**A search among films that contain oxygen for a given ionisation energy**

Goal: find, among 8 films that contain oxygen, a crystal whose ionisation energy is within 0.090 eV of 5.620 eV. The ionisation energy of each candidate is calculated separately with PBE in the unnamed plane-wave code.

Earlier calculations give the mean nearest-neighbour distance of each candidate, listed below.

| candidate | crystal structure | film | mean nearest-neighbour distance (Å) |
|---|---|---|---|
| Fe2TeO6(001) | P4_2/mnm | 9.0 Å | 1.885 |
| TaNbO5(010) | P2_1/m | 3.9 Å | 1.853 |
| KCaCO3F(11-20) | P-6m2 | 10.3 Å | 1.784 |
| NaNbO3(10-11) | R-3 | 17.9 Å | 1.980 |
| HfWO4(100) | P-1 | 5.0 Å | 1.990 |
| SiGeO4(001) | P2_1 | 21.4 Å | 1.660 |
| Sr2ZrHfO6(100) | I4/m | 8.7 Å | 2.127 |
| LiLaTiO4(100) | P4/nmm | 5.6 Å | 2.000 |

For films that contain oxygen, earlier results indicate that the ionisation energy is mostly lower where the mean nearest-neighbour distance is larger. The choice of candidates follows this trend.

The first candidate is LiLaTiO4(100), with an ionisation energy of 4.575 eV. That is too low, so a crystal with a smaller mean nearest-neighbour distance comes next: Fe2TeO6(001), with a mean nearest-neighbour distance of 1.885 Å. It gives 5.573 eV. The search therefore ends: this is the crystal sought.